**Finding the right share of P replaced by As for a chosen mean nearest-neighbour distance in Zn3Sn2PbP6 (P-4m2)**

We want the share of P replaced by As at which Zn3Sn2PbP6 (P-4m2) has a mean nearest-neighbour distance of 2.44 Å, to within 0.01 Å, and we find it with PBE calculations in VASP 6.6.1. Runs are possible at 0, 33.3, 50, 83.3 and 100 %, and at no other settings.

At 100 %, the first calculation comes out at 2.54 Å.

The opening run sat at one end of the range of settings, and its value was too high. With only one direction left to explore, we move to 50 %, which produces 2.48 Å.

The step was in the right direction but too short, so we go on to 33.3 % and get 2.46 Å.

That step went the right way but not far enough, so the next run is at 0 %, further on. It gives 2.44 Å.

This is close enough to the target of 2.44 Å, and the search stops.